A crystal with an elastic constant C13 of 44.7 GPa, within 0.9 GPa, is sought among 10 crystals that contain tellurium. One candidate at a time is calculated with PBEsol in VASP 6.6.1. The table below gives the mean nearest-neighbour distance of each candidate. All values come from earlier calculations.

| candidate | mean nearest-neighbour distance (Å) |
|---|---|
| MgZn5Te6 (P3m1) | 2.6388 |
| Hg2TeS (I-42d) | 2.6281 |
| GaAgHg2Te4 (I-4) | 2.7001 |
| CsBiTe2 (R-3m) | 3.3010 |
| AlCd2AuTe4 (I-42m) | 2.6935 |
| GaAuHg2Te4 (I-4) | 2.7019 |
| Al2TeC (P-4m2) | 2.1796 |
| In4GeP2Te (I-42m) | 2.6176 |
| Cd2TeS (I-42d) | 2.6067 |
| LiInTe2 (I-42d) | 2.7455 |

Earlier results for crystals that contain tellurium show that those with a larger mean nearest-neighbour distance mostly have a lower elastic constant C13. This guides the choice among the candidates.

For GaAuHg2Te4, the first candidate, the elastic constant C13 is 41.7 GPa. This result is too low, so the next candidate should have a smaller mean nearest-neighbour distance. It is MgZn5Te6, with a mean nearest-neighbour distance of 2.6388 Å, and gives 27.8 GPa. The rule of thumb fails for MgZn5Te6, whose result moved away from the target. The mean nearest-neighbour distance does not account for everything. Since the value is too low, Al2TeC is taken next for its smaller mean nearest-neighbour distance of 2.1796 Å. The result is 65.2 GPa. The value lies above the target. The next choice is Cd2TeS, with a larger mean nearest-neighbour distance of 2.6067 Å. It gives 44.6 GPa. The crystal therefore meets the target. No further candidates were examined.